Finding the biaxial strain in the (001) plane that gives Al8Cu2PtRu (C222) a chosen volume per atom

The task was to set the biaxial strain in the (001) plane so that Al8Cu2PtRu (C222) had a volume per atom of 14.988 Å³, within 0.020 Å³. Calculations with r2SCAN in VASP answered it. We could run the calculations at -2.25, -1.5, -0.75 and 0 % and at no other settings.

The first run was at 0 %. It gave 15.095 Å³. Stretching a crystal usually gives it more volume. The value so far was too high, so this fixed the side to search. We ran −0.75 % and obtained 14.978 Å³. The result was close enough to the target of 14.988 Å³. The search ended after two runs. The runs, interpolated, put exactly 14.988 Å³ at about −0.686 %.